We look for a formation energy of -0.41 eV/atom, within 0.10 eV/atom, among 8 crystals of three elements. Each candidate gets its own PBE calculation in VASP. Already known for all candidates is the mean atomic mass, listed here:

```
candidate          mean atomic mass (u)
Hf4Pt7Ge6 (Im-3m)                 148.0
CsHgSb (P6_3/mmc)                 151.8
ZrTiO4 (P4/nbm)                    33.8
Rb2SiF6 (Fm-3m)                    34.8
CdFeCo2 (P4/mmm)                   71.5
Sc3GaO6 (R32)                      30.1
Ta6Mn16Si7 (R-3m)                  74.5
MnBiO3 (R3)                        62.4
```

Earlier results for crystals of three elements show that a higher mean atomic mass mostly goes with a higher formation energy. This guides the choice among these candidates. The first candidate is Hf4Pt7Ge6. Its formation energy comes out at -0.63 eV/atom. Since the result is too low, the next choice is CsHgSb, with a higher mean atomic mass of 151.8 u. The calculation gives -0.39 eV/atom. The result matches the target within the tolerance. The search ends with this crystal after two runs.